**Pressure required for a target volume per atom of Ta3VO10 (Pm)**

Target: a volume per atom of 11.459 Å³ for Ta3VO10 (Pm), within 0.020 Å³, set by pressure. Runs use PBEsol in VASP. The choice of setting is restricted to 0, 2, 4, 6 and 8 GPa.

First run: 0 GPa, with 11.738 Å³. With the value too high and given that pressure lowers the volume per atom, the next run uses 4 GPa. It gives 11.460 Å³. This meets the target within the tolerance, and no further runs are needed.